Finding the share of Hf replaced by Ti that gives Hf (fcc) a desired lattice parameter a

Calculations with PET-OMAD-S in UPET are used to determine the share of Hf replaced by Ti at which Hf (fcc) reaches a lattice parameter a of 4.1592 Å, allowing a deviation of 0.0200 Å. Calculations are available only at 0, 25, 75 and 100 %, so the answer can be given only in terms of these settings.

The search begins at 25 %, where the calculation yields 4.3333 Å. This value is above the target, and to find out which way to proceed a second run is made at 75 %, which gives 4.1497 Å. The result is thus within the tolerance, which concludes the search after two runs.